Finding a target band gap among crystals that contain yttrium

This search goes through 10 crystals that contain yttrium to find a band gap of 2.3 eV, within 0.1 eV. We calculate the band gap with LDA in GPAW for one crystal at a time. Before these calculations, the crystal structures were relaxed with PBE.

The table below lists the mean atomic mass of each candidate, which is already known:

| candidate | mean atomic mass (u) |
|---|---|
| YAl5N6 (P3m1) | 26 |
| LaYAl2O6 (P-3m1) | 38 |
| Y2TaNbO8 (P-1) | 48 |
| Y2ScInN4 (Cm) | 49 |
| Y2ZrHfO7 (Imma) | 51 |
| LaYAl2O6 (P4/mmm) | 38 |
| YScO3 (cubic perovskite) | 36 |
| YBiTeO2 (I4mm) | 91 |
| YAl2 (cubic Laves) | 48 |
| Y2In8Co (P4/mmm) | 105 |

Among crystals that contain yttrium, a higher mean atomic mass mostly goes with a smaller band gap, as earlier results show. The search uses this to choose its candidates. For YAl2, the first candidate, the calculated band gap is 0.0 eV. The value falls short, so the search moves to a lower mean atomic mass. YScO3, at 36 u, returns 2.3 eV. This crystal is therefore the one the search looks for.